We calculate the elastic constant C33 of 9 crystals that contain sodium one by one with PBE in SIESTA until one reaches 42.81 GPa within 8.00 GPa. Earlier calculations give the formation energy of each candidate, as the following table lists.

```
candidate	formation energy (eV/atom)
Na2TaNbO6 (P4/mmm)	-2.634
Na4PtO4 (I4/m)	-1.217
NaCdP (P6_3mc)	-0.300
NaLiTa2O4 (P-3m1)	-2.337
Na2Sn2O3 (R-3m)	-1.303
NaInSe2 (R-3m)	-0.870
NaHgP (P6_3mc)	-0.392
NaSnP (P6_3mc)	-0.323
NaHgP (P4/nmm)	-0.245
```

The choice follows a trend from earlier results for crystals that contain sodium: where the formation energy is higher, the elastic constant C33 is mostly lower.

We calculate NaLiTa2O4 first and obtain 236.30 GPa.

We continue with Na4PtO4, whose formation energy is higher at −1.217 eV/atom, because the last result is too high. This yields 105.56 GPa.

The last two results, joined by a straight line, point to a formation energy of about −0.679 eV/atom. Among the candidates left, NaInSe2 with −0.870 eV/atom is nearest, and its result is 56.62 GPa.

Since the result is too high, the next candidate has a higher formation energy. We choose NaHgP (P6_3mc) (−0.392 eV/atom) and obtain 42.57 GPa.

The result matches the target within the tolerance, which identifies this crystal as the one sought.